Here's a search for the biaxial strain in the (10-10) plane at which GaAlN2 (P3m1) has a minimum direct gap of 4.00 eV (tolerance 0.01 eV). All runs are HSE06@PBE, done in GPAW 26.7.0. Before these calculations, the structures had been relaxed with PBE, which is another method. The calculations can only be done at -2.4, -1.6, -0.8 and 0 %. Any answer has to come from that set.

At 0 %, the first calculation comes out at 3.87 eV.

That first value was too low, and because it came from the setting at the edge of the range, there's just one direction left to try. -1.6 % came next and gave 4.01 eV. That sits within the tolerance of the target, so no further runs are needed. Total: two runs.